**On the biaxial strain in the (100) plane needed for a given band gap in Ta3NbN4O4 (Cm)**

To find the biaxial strain in the (100) plane that brings the band gap of Ta3NbN4O4 (Cm) to 2.462 eV within 0.002 eV, runs with r2SCAN in VASP are made at several settings. Runs could be performed at -3, -2, -1 and 0 % and at no other settings.

A first calculation at 0 % gives 2.371 eV. With the first run placed at the extreme end of the range and its result too low, the search could only move in one direction. −1 % was therefore tried next, giving 2.425 eV. By a linear estimate from the last two runs, the target lies at about −1.7 %. At −2 %, the nearest setting available, the value is 2.462 eV. The result falls within the tolerance, which concluded the search.